### Searching crystals of three elements for a given band gap

Among 11 crystals of three elements, one with a band gap of 2.025 eV, within 0.090 eV, is wanted. Calculations with LDA in SIESTA treat one candidate at a time. Before these calculations, the structures were relaxed with PBE. The mean atomic mass of every candidate is already known. The table lists it.

```
candidate  structure  mean atomic mass (u)
CoNiGe2       Pmc2_1                 65.72
MgNb2O6         Cmmm                 34.01
ZrRuN2          R-3m                 55.08
HfCdO3          C2/m                 67.78
YAl8Cu4       I4/mmm                 43.00
TaCo6Mo       P4/mmm                 78.81
HfNiF6         Fm-3m                 43.90
Si3SnO8         P2/m                 27.58
FeCoPt2         Pmmm                126.23
TiAl2Ru3       P-3m1                 67.51
Ga5As4P          R3m                 67.93
```

Among crystals of three elements, a higher mean atomic mass has in earlier results mostly gone together with a smaller band gap. The search draws on this tendency.

For FeCoPt2, the first candidate, the calculation yields 0.000 eV.

The result falls short of the target. We therefore turn to Ga5As4P, whose mean atomic mass of 67.93 u is lower. Its value is 0.256 eV.

This is too low, so a crystal with a lower mean atomic mass comes next. It is MgNb2O6, with a mean atomic mass of 34.01 u, and it gives 2.079 eV.

The tolerance is satisfied. The search ends with this crystal.